**Choosing the strain along [0001] under uniaxial stress that gives ScTe (NiAs type) a wanted transverse strain**

We look for the strain along [0001] under uniaxial stress at which ScTe (NiAs type) has a transverse strain of 0.556 %. A deviation of up to 0.100 % is accepted. The calculations use PBEsol in the unnamed plane-wave code. The available settings are limited to -2.4, -1.2, +1.2 and +2.4 %.

The first setting tried is +1.2 %. The calculation gives -0.539 %. The last value was too low. It is known that a crystal that is stretched in one direction usually shrinks across it. We therefore try -1.2 %. With this setting the result is 0.570 %. This is within the tolerance of the target. The search stops here. Between the runs, the value would be exactly 0.556 % at about -1.17 %, by interpolation.